Here is our question. At which strain along [010] under uniaxial stress does the mean nearest-neighbour distance of NaScBi2Sb2 (Amm2) reach 3.1335 Å, within 0.0008 Å? We answer it with PBE calculations in the unnamed plane-wave code. Keep in mind that only a few settings are available. They are -3, -2, -1 and 0 %.

The first run is at -1 %. It gives 3.1449 Å.

The current value is too high. Here the physics helps, since stretching a crystal usually moves its atoms apart. The next setting is therefore -3 %. It gives 3.1333 Å. This is within the tolerance. So the search stops here.